The question is which of 8 crystals of space group Ima2 has a band gap of 2.8 eV, within 0.2 eV. The band gap is calculated with PBEsol in ABINIT 10.8.3, one candidate at a time.

What is known beforehand is the mean atomic mass of each candidate, as given below.

| candidate | mean atomic mass (u) |
|---|---|
| TiSiC2 | 25 |
| SiO2 | 20 |
| GaAlN2 | 31 |
| GaTlAsP | 95 |
| CO2 | 15 |
| NbAgSO2 | 53 |
| GeO2 | 35 |
| NbAg3Se4 | 92 |

Earlier results for crystals of space group Ima2 show that those with a higher mean atomic mass mostly have a smaller band gap, and this guides the choice of candidates.

The calculation for NbAg3Se4, the first candidate, yields a band gap of 0.0 eV.

That is too low, so a crystal with a lower mean atomic mass is chosen next: NbAgSO2, whose mean atomic mass is 53 u. It gives 1.1 eV.

As the result is too low, the search moves to a lower mean atomic mass and takes GaAlN2 (31 u), which comes out at 2.8 eV.

This meets the target of 2.8 eV within the tolerance, so this crystal is the match, after three runs.